Search among crystals of the Cu3Au type for a target maximum zone-centre phonon frequency without LO shift

Calculations with PBEsol in VASP are made for one candidate at a time, to find which of 13 crystals of the Cu3Au type has a maximum zone-centre phonon frequency without LO shift of 132 cm⁻¹ within 7 cm⁻¹.

For every candidate, the mean atomic mass is already available, as listed below.

| candidate | mean atomic mass (u) |
|---|---|
| NbIr3 | 167.4 |
| TaCo3 | 89.4 |
| Zn3Sn | 78.7 |
| ZrIr3 | 167.0 |
| Al3Rh | 46.0 |
| Mg3P | 26.0 |
| NbRu3 | 99.0 |
| TiRh3 | 89.1 |
| NaPb3 | 161.1 |
| TaHg3 | 195.7 |
| ZrZn3 | 71.8 |
| Co3Pt | 93.0 |
| AuHg3 | 199.7 |

For crystals of the Cu3Au type, a higher mean atomic mass has mostly been found together with a lower maximum zone-centre phonon frequency without LO shift. The next candidate is chosen on this basis.

1. The first candidate is Co3Pt, for which a maximum zone-centre phonon frequency without LO shift of 222 cm⁻¹ is obtained.
2. This is too high, so a crystal with a higher mean atomic mass is taken next: NaPb3, with 161.1 u. It gives 145 cm⁻¹.
3. The last two results, joined by a straight line, suggest a mean atomic mass of about 172.6 u. Among those left, NbIr3 (167.4 u) is closest, and it gives 174 cm⁻¹.
4. With NbIr3, the search moves away from the target despite the rule of thumb, indicating that the mean atomic mass is not all that counts. Further candidates are considered. Since the target has been exceeded, AuHg3 is chosen for its higher mean atomic mass of 199.7 u, and it gives 101 cm⁻¹.
5. Linear estimation from the last two results gives a mean atomic mass of about 186.0 u. The nearest remaining candidate, TaHg3 (195.7 u), is calculated and gives 134 cm⁻¹.

With this result, the search is concluded. This crystal meets the target.